The thickness of a film with (110) faces at which the minimum direct gap of Na2BrCl (P4/mmm) reaches 4.568 eV within 0.007 eV is sought. It is determined by PBEsol calculations with VASP 6.6.1. The settings available for runs are limited to 5.8, 8.7, 11.5 and 14.4 Å.

A first run is made at 5.8 Å, giving 4.705 eV. With the end of the range already tried and found too high, the remaining settings all lay on one side. Of these, 11.5 Å was chosen next. It gave 4.592 eV. Continuing in the same direction, a run at 14.4 Å gives 4.563 eV. This is within the tolerance, and the search ends.